I search for the biaxial strain in the (110) plane at which the mean nearest-neighbour distance of Fe (bcc) comes to 2.3839 Å, accepting a deviation of 0.0006 Å. Each run is an LDA calculation in GPAW 26.7.0. The settings available to me are 0, +1, +2 and +3 %, and nothing in between.

A first run at 0 % yields 2.3876 Å. Starting from the extreme setting gave a value that is too high, so I move inward to +2 %. The result is 2.3793 Å. From the last two points, a straight line gives roughly +0.9 %. The closest setting I can use is +1 %, and it gives 2.3835 Å. This satisfies the tolerance, so no further run is needed.